## Searching crystals that contain selenium for a target density

The search covers 11 crystals that contain selenium. The goal is a density of 3.82 g/cm³, within 0.10 g/cm³. Each candidate is calculated in turn with SOGGA in VASP 6.6.1.

Known beforehand is the mean atomic mass of every candidate:

<table>
<tr><th>candidate</th><th>structure</th><th>mean atomic mass (u)</th></tr>
<tr><td>In2CuAgSe4</td><td>I-4</td><td>89.6</td></tr>
<tr><td>Zn2CdSeS2</td><td>I-4m2</td><td>64.4</td></tr>
<tr><td>In3AgSb2Se2</td><td>P-4m2</td><td>106.7</td></tr>
<tr><td>BaTiSe3</td><td>P4mm</td><td>84.4</td></tr>
<tr><td>AlSe</td><td>rock salt</td><td>53.0</td></tr>
<tr><td>Cd3Se2S</td><td>P3m1</td><td>87.9</td></tr>
<tr><td>Lu2SeS</td><td>P4/mmm</td><td>115.2</td></tr>
<tr><td>MgBeSe2</td><td>P-4m2</td><td>47.8</td></tr>
<tr><td>AlWSe4</td><td>Cmmm</td><td>87.8</td></tr>
<tr><td>Hg3Se2S</td><td>P3m1</td><td>132.0</td></tr>
<tr><td>InCuSe2</td><td>I-42d</td><td>84.1</td></tr>
</table>

In crystals that contain selenium, mean atomic mass and density mostly rise together, according to earlier results. So a higher mean atomic mass points to a higher density. This guides the choice.

The search starts with In2CuAgSe4. The result is 5.87 g/cm³. Since this exceeds the target, the search moves to a lower mean atomic mass. AlSe has 53.0 u and gives 4.53 g/cm³. That is too high. The next candidate has a lower mean atomic mass. It is MgBeSe2, at 47.8 u, and it gives 3.77 g/cm³. This meets the target. MgBeSe2 has 3.77 g/cm³, against 3.82 g/cm³.